**Finding the biaxial strain in the (0001) plane that gives AgInTe2 (P3m1) the wanted volume per atom**

The question here is what biaxial strain in the (0001) plane brings the volume per atom of AgInTe2 (P3m1) to 33.58 Å³, to within 0.06 Å³. Calculations with PBEsol in VASP answer it. Calculations were possible at -1.6, -0.8, 0, +0.8 and +1.6 %, and at no other settings.

First run at -0.8 %: 32.90 Å³. The value so far is too low. Since stretching a crystal usually gives it more volume, the next run goes to 0 %, which gives 33.21 Å³.

A linear estimate gives about +0.95 %. The closest available setting is +0.8 %, with 33.54 Å³. That is within the tolerance, so the search stops here.